### Selection by ionisation energy within a set of films with (100) faces

The goal is to find, among 12 films with (100) faces, a crystal with an ionisation energy of 5.4 eV. A deviation of 0.1 eV is accepted. The ionisation energy of each candidate is computed separately with LDA in GPAW. Before these calculations, all structures had been relaxed with r2SCAN.

For each candidate, the band gap is already available from earlier calculations. These values are collected in the following table.

| candidate | crystal structure | film | band gap (eV) |
|---|---|---|---|
| BSbO4(100) | I-4 | 12.0 Å | 2.25 |
| AlGa2As3(100) | Imm2 | 6.0 Å | 0.30 |
| ZrBN2Cl(100) | I-4m2 | 7.8 Å | 2.29 |
| GaTlSe2(100) | I4/mcm | 4.0 Å | 0.81 |
| Sr2ZrTiO6(100) | I4/m | 11.2 Å | 2.85 |
| Mg2SeS(100) | Pmmn | 3.8 Å | 1.82 |
| GeO2(100) | rutile | 4.4 Å | 2.63 |
| GaAlAs2(100) | Pmn2_1 | 8.1 Å | 1.06 |
| Pb2SeS(100) | P4/nmm | 8.5 Å | 1.05 |
| ZnSn2O3(100) | C2/m | 13.3 Å | 1.64 |
| LiGaO2(100) | Pna2_1 | 8.1 Å | 1.94 |
| GaInS3(100) | C2/m | 8.0 Å | 1.30 |

For films with (100) faces, earlier results link the band gap and the ionisation energy. Where the band gap is larger, the ionisation energy is mostly higher. This guides the selection. The search begins with GeO2(100), which gives an ionisation energy of 8.9 eV. The target is lower than this result. A candidate with a smaller band gap is therefore chosen. AlGa2As3(100), at 0.30 eV, gives 5.4 eV. This is the crystal that was looked for. No further candidates need to be checked.